### Screening crystals that contain carbon by density

This search asks which of 9 crystals that contain carbon has a density of 2.34 g/cm³ to within 0.30 g/cm³. Candidates are calculated one by one with r2SCAN, using GPAW 26.7.0. For guidance, the table below gives the known mean atomic mass of each candidate.

```
candidate           mean atomic mass (u)
Si5C3 (P3m1)                          22
TiNbSiC (R3m)                         45
ZrHfWC (P-6m2)                       116
NaSeCN (R3m)                          32
TiNbCN (R3m)                          42
Lu2MgC2 (P-3m1)                       80
Ti3Nb3Al2C4 (P3m1)                    44
GeSn3C4 (P-43m)                       60
KCO2 (C2/m)                           21
```

Earlier results for crystals that contain carbon show that those with a higher mean atomic mass mostly have a higher density. This guides the choice of candidates. The search begins with TiNbCN. Its calculated density is 6.64 g/cm³. This is too high, so we go to a crystal with a lower mean atomic mass: Si5C3, whose mean atomic mass is 22 u. It gives 2.98 g/cm³. Since the value is too high, we move to KCO2, which has a lower mean atomic mass (21 u). The result is 2.30 g/cm³. This is the crystal we were after, which ends the search after three runs.